**Worked example: a target formation energy among crystals that contain lanthanum**

Find, among 10 crystals that contain lanthanum, one with a formation energy of -1.23 eV/atom within 0.10 eV/atom. Each candidate is calculated in turn with PBE in Quantum ESPRESSO. Below, volume per atom for each candidate, taken from earlier calculations.

| candidate | structure | volume per atom (Å³) |
|---|---|---|
| LaFeSO2 | P4/mmm | 14.5 |
| Sr2LaFeO6 | R-3 | 14.3 |
| NaLaHfTiO6 | F-43m | 12.9 |
| LaTaO4 | Cmc2_1 | 14.0 |
| LaPd2Si2 | I4/mmm | 18.5 |
| NaLaPb2O6 | I-42m | 15.0 |
| LaY3N4 | Pm-3m | 15.8 |
| LaScO3 | P6_3/mmc | 15.3 |
| LaZn2GaAs | P4/nmm | 20.5 |
| CsLaNi4As4 | C2/m | 20.0 |

Earlier results for crystals that contain lanthanum show volume per atom and formation energy mostly rising together: a larger volume per atom, a higher formation energy. The next candidate is chosen accordingly.

Calculating LaTaO4 first yields a formation energy of -3.23 eV/atom. Since the value is too low, LaPd2Si2 follows, its volume per atom being larger at 18.5 Å³. It yields -0.92 eV/atom. This is too high, so a crystal with a smaller volume per atom comes next: LaY3N4, with a volume per atom of 15.8 Å³. It gives -1.55 eV/atom. After three runs, the search for -1.23 eV/atom stops without a match. The results and the search rule require a volume per atom between 15.8 Å³ and 18.5 Å³, and none of the remaining candidates lies in that interval. The nearest value found was -0.92 eV/atom, for LaPd2Si2.